# Finding the right maximum atomic spin moment among crystals that contain nickel

The aim here is to find, among 13 crystals that contain nickel, one with a maximum atomic spin moment of 3.405 μB to within 0.100 μB. Each candidate is calculated in turn using LAK in VASP 6.6.1. We used crystal structures relaxed earlier with PBE.

For reference, the following table lists the density of states near the Fermi level of each candidate, taken from earlier calculations.

<table>
<tr><th>candidate</th><th>structure</th><th>DOS within 0.2 eV of the Fermi level (states/eV per atom)</th></tr>
<tr><td>NiPd</td><td>P3m1</td><td>0.875</td></tr>
<tr><td>NiCuRh</td><td>P3m1</td><td>0.517</td></tr>
<tr><td>Ni7Pd</td><td>Fm-3m</td><td>0.919</td></tr>
<tr><td>CoNiCu</td><td>I4mm</td><td>0.665</td></tr>
<tr><td>FeNi3</td><td>Cu3Au type</td><td>0.501</td></tr>
<tr><td>MnCdNiAg</td><td>P4mm</td><td>0.524</td></tr>
<tr><td>Ni7Pt</td><td>Fm-3m</td><td>0.926</td></tr>
<tr><td>Ni2TeO</td><td>P2_1/m</td><td>0.401</td></tr>
<tr><td>MnFeNi5Pt</td><td>Pmmm</td><td>0.355</td></tr>
<tr><td>NiPt</td><td>WC type</td><td>0.844</td></tr>
<tr><td>FeNiPt2</td><td>P4/mmm</td><td>0.508</td></tr>
<tr><td>NiRu</td><td>P3m1</td><td>1.046</td></tr>
<tr><td>BeFeNi2</td><td>P4/mmm</td><td>0.399</td></tr>
</table>

Earlier work on crystals that contain nickel suggests a helpful rule for them: where the density of states near the Fermi level is higher, the maximum atomic spin moment is mostly smaller. This guides the choice.

We begin with NiPd, whose maximum atomic spin moment comes out as 1.154 μB.

That is too low, so we turn to a crystal with a lower density of states near the Fermi level: Ni2TeO, whose density of states near the Fermi level is 0.401 states/eV per atom. It gives 1.306 μB.

The value falls short, so we move to MnFeNi5Pt, with a lower density of states near the Fermi level of 0.355 states/eV per atom, and obtain 3.790 μB.

A linear estimate through the two most recent results gives a density of states near the Fermi level of about 0.362 states/eV per atom. Of the candidates still available, BeFeNi2 lies nearest at 0.399 states/eV per atom, and its result is 3.076 μB.

Where does this leave the search? Judging by the results and the rule used to choose candidates, the wanted density of states near the Fermi level lies between 0.355 states/eV per atom and 0.399 states/eV per atom. None of the remaining candidates sits in that window, so the search ends after four runs. The best we found was 3.076 μB for BeFeNi2.